To find where the in-plane stress of MoSe2 (P6_3/mmc) comes to 1.586 GPa, within 0.400 GPa, we vary the biaxial strain in the (11-20) plane and calculate each setting with MACE-MPA-0+D3(BJ) in MACE. Only the settings -3, -1.5, +1.5 and +3 % are available for calculation.

Starting at -1.5 %, we get -2.342 GPa.

The current value is too low. It is known that more stretching needs more tensile stress, so the search shifts to +3 % and finds 3.155 GPa.

A linear estimate from the last two results points to about +1.7 %. We run the closest setting, +1.5 %, and get 1.831 GPa.

This one is within the tolerance, and the search finishes.

Here are all the runs, in the order they were made.

\begin{tabular}{lr}
\hline
strain (\%) & in-plane stress (GPa) \\
\hline
-1.5 & -2.342 \\
3 & 3.155 \\
1.5 & 1.831 \\
\hline
\end{tabular}